**Search over strain along [110] under uniaxial stress for the target uniaxial stress of CaO (rock salt)**

The goal is the strain along [110] under uniaxial stress that brings the uniaxial stress of CaO (rock salt) to 1.670 GPa, with a tolerance of 0.300 GPa. The runs use rev-vdW-DF2 in CP2K 2026.2. For this question, the workflow performs runs at -1.6, -0.8, +0.8 and +1.6 % and at no intermediate setting.

At -1.6 %, the first calculation yields -3.151 GPa. The value so far is too low. Since more stretching needs more tensile stress, the search moves to -0.8 %, which gives -1.549 GPa.

The last two runs, joined by a straight line, point to roughly +0.81 %. At +0.8 %, the nearest available setting, the result is 1.496 GPa. This value falls within the tolerance, and the search concludes.